Here we search for the pressure that gives Sr2HfTiO6 (P4/mmm) a volume per atom of 12.8 Å³, within 0.1 Å³. Each run is a calculation with PET-OMat-S in UPET 0.3.1. For this question, the runs are limited to 0, 5, 10 and 15 GPa. Other settings cannot be computed here.

For a start, we try 0 GPa, which gives 13.3 Å³. So far the value is too high. Here some physics helps: pressure lowers the volume per atom. Following that, we try 5 GPa and get 12.9 Å³. That is close enough to the target of 12.8 Å³, so the search stops here after two runs.